The question is which of 9 crystals that contain oxygen has a density within 0.10 g/cm³ of 7.14 g/cm³. Calculations with r2SCAN in VASP are made for one candidate after another. The table below gives the known mean atomic mass for every candidate.

```
candidate	structure	mean atomic mass (u)
Ti2NbVO8	C222	31
Sr2SnO4	I4/mmm	51
GeO2	P6_222	35
MnFe2O4	spinel	33
Na3SbO4	P-43n	32
La2ScTiO6	Fm-3m	47
AlPO4	Pnma	20
CaHf2PbO6	P4/mmm	70
GaCu2BiO4	P-3m1	59
```

Earlier results for crystals that contain oxygen show that those with a higher mean atomic mass mostly have a higher density. This guides the choice of candidates. The search starts with GeO2, which gives 3.46 g/cm³. Being below the target, this calls for a candidate with a higher mean atomic mass. CaHf2PbO6, at 70 u, gives 8.48 g/cm³. Line through the last two results: mean atomic mass ≈ 61 u. Nearest candidate left is GaCu2BiO4 at 59 u. It gives 7.09 g/cm³. The target was 7.14 g/cm³, and this result lies within the tolerance. This crystal is therefore the one that was sought.